## Screening crystals of space group Amm2 that contain oxygen for a crystal with a given density

The question here is which of 12 crystals of space group Amm2 that contain oxygen has a density of 4.13 g/cm³, within 0.10 g/cm³. The density is calculated with MACE-MPA-0 in MACE, one candidate at a time. Below we list the mean atomic mass of all candidates, which is already known.

```
candidate      mean atomic mass (u)
CaZn2CdO4                      43.4
Sr3HfTaNbO9                    57.3
BaSn2PbO6                      67.8
Mg2ZnCuO4                      30.2
MgZrHfO5                       46.8
BaCaZr2O6                      45.6
Ba2SrTi3O9                     43.3
MgBe3O4                        14.4
ZnCdSn4O10                     50.8
NaNbO3                         32.8
Sr3LaTaAl3O12                  42.8
RbLiTa2O6                      55.0
```

Earlier results for crystals of space group Amm2 that contain oxygen show that those with a higher mean atomic mass mostly have a higher density. This guides the choice of the next candidate.

A first calculation for MgBe3O4 yields a density of 2.79 g/cm³.

Being below the target, this points to a higher mean atomic mass, so we try NaNbO3 at 32.8 u. It yields 4.14 g/cm³.

This is the crystal we wanted, and the search ended after two runs.